Search over pressure for Hf4Nb (P-3m1), target lattice parameter a 3.124 Å within 0.001 Å, using LDA in GPAW. Choice of setting is restricted to 0, 0.5, 1, 1.5 and 2 GPa.

The first setting, 0 GPa, gives 3.137 Å. Because pressure usually shortens the lattice parameters and the current value is too high, 1 GPa is tried next. It gives 3.128 Å. A straight line through the last two runs reaches the target near 1.44 GPa. The nearest available setting is 1.5 GPa, which gives 3.124 Å. This is within tolerance, and the search ends after three runs.